Tuning the lattice parameter c of PdPbS2 (Imma) by pressure

At which pressure does PdPbS2 (Imma) have a lattice parameter c of 3.903 Å, within 0.040 Å? This is determined with PBEsol calculations in GPAW 26.7.0. Only the following settings are available for runs: 0, 2, 4 and 8 GPa.

The search begins at 0 GPa, with a result of 4.652 Å.

The value is too high. Since pressure usually shortens the lattice parameters, the next run uses 4 GPa, which gives 4.198 Å.

A straight-line estimate gives about 6.6 GPa. The nearest setting, 8 GPa, yields 3.891 Å.

That meets the target within the tolerance. The search stops here after three runs.